Finding a suitable estimated Vickers hardness among crystals of four elements

The task is to find which of 10 crystals of four elements has an estimated Vickers hardness of 4.3 GPa, within 0.2 GPa. We shall calculate the estimated Vickers hardness with PET-OMAD-S+D3(BJ) in UPET 0.3.1, taking one candidate after another.

From earlier calculations we already know the bulk modulus of each candidate:

| candidate | bulk modulus (GPa) |
|---|---|
| Al5GaP4N2 (Cm) | 106.5 |
| Al2BSb2As (I-4m2) | 71.9 |
| In6Sb2As3P (P31m) | 54.9 |
| AlGaInAs3 (Cm) | 66.1 |
| Al2Ga4PN5 (C2) | 164.9 |
| AlGaIn3As5 (Cm) | 63.1 |
| AlGa3SbAs3 (Amm2) | 64.5 |
| Al2In5SbAs6 (Imm2) | 59.9 |
| Al2GaSb2As (I-4m2) | 59.5 |
| GaIn2Sb2As (Imm2) | 51.6 |

In earlier results for crystals of four elements, the bulk modulus and the estimated Vickers hardness mostly rise together, with a higher bulk modulus going with a higher estimated Vickers hardness. This tells us which candidate to pick. The first candidate is Al5GaP4N2. Its estimated Vickers hardness comes out as 7.8 GPa. Since the value is too high, we look for a lower bulk modulus. AlGaIn3As5 has 63.1 GPa, and its result is 4.2 GPa. This is close enough, so this crystal is our answer after two runs.